The task was to set the biaxial strain in the (010) plane so that Ti2SnPb3O9 (Pmm2) had a volume per atom of 15.06 Å³, within 0.03 Å³. Calculations with PBE in VASP 6.6.1 answered it. We could run the calculations at 0, +1.2, +2.4 and +3.6 % and at no other settings.

At 0 %, the first run gave 14.61 Å³. Stretching a crystal usually gives it more volume. The value so far was too low, so this fixed the side to search. We ran +2.4 % and obtained 15.06 Å³. The result was close enough to the target of 15.06 Å³. The search ended after two runs.